Locating the biaxial strain in the (001) plane at which MnFe6Co (P4/mmm) reaches a set volume per atom

The aim is to find the biaxial strain in the (001) plane at which MnFe6Co (P4/mmm) has a volume per atom of 11.265 Å³, to within 0.008 Å³. Calculations use PET-OMat-S in UPET 0.3.1. Runs are possible only at -1.5, -1, -0.5 and 0 %, so the answer is limited to these settings.

Starting from 0 %, the calculation returns 11.323 Å³. The current result is too high, and stretching a crystal usually gives it more volume. The search accordingly continues with -1 % and obtains 11.215 Å³.

Drawing a straight line through the last two points gives about -0.54 %. The nearest setting we can use, -0.5 %, yields 11.268 Å³. With this, the target is met and the search is complete.